A crystal with a Fermi velocity of 2.6 ×10⁵ m/s (tolerance 0.2 ×10⁵ m/s) is sought among 9 crystals that contain palladium. Each candidate is calculated in turn, using PBE in Quantum ESPRESSO. For reference, the volume per atom of each candidate, known from previous calculations, is tabulated here.

| candidate | volume per atom (Å³) |
|---|---|
| CuPd (CsCl type) | 13.67 |
| Pd2Si (antifluorite) | 15.70 |
| PdSb (zinc blende) | 27.30 |
| LiIn2Pd (Heusler) | 18.26 |
| Ni2PdPt (R3m) | 13.46 |
| PdTe2 (CdI2 type) | 25.33 |
| NiPdSiGe (Pmm2) | 14.00 |
| PdPt (I4_1/amd) | 15.40 |
| KInPd (half-Heusler) | 28.97 |

In earlier results for crystals that contain palladium, the Fermi velocity is mostly higher where the volume per atom is larger. This was taken as a guide for the search among crystals that contain palladium.

LiIn2Pd is calculated first: 10.5 ×10⁵ m/s.

Since the result is too high, Ni2PdPt follows, its volume per atom being smaller at 13.46 Å³. It gives 2.7 ×10⁵ m/s.

This crystal is the one sought, and the search ends here.